So, for Au4Pb2SbP3 (Cm): which share of P replaced by As brings its formation energy to -0.0002 eV/atom, to within 0.0090 eV/atom? We'll work it out with PET-MAD-S 1.6, using UPET. Keep in mind that the choices are 0, 33.3, 66.7 and 100 %. We can't do a run at any other setting.

We start at 0 % and get -0.0570 eV/atom. Too low on the first try, and that was at the end of the range, so there is nothing further in that direction. We go to 33.3 %, which comes out at -0.0263 eV/atom. The linear estimate from the last two runs puts the target at about 62 %. At 66.7 %, the nearest option, we get 0.0168 eV/atom. So the search ends without a match. The settings 33.3 % and 66.7 % sit next to each other and bracket -0.0002 eV/atom, yet both miss the tolerance. The best we have is 66.7 % with 0.0168 eV/atom, and interpolating linearly puts the target at roughly 54 %.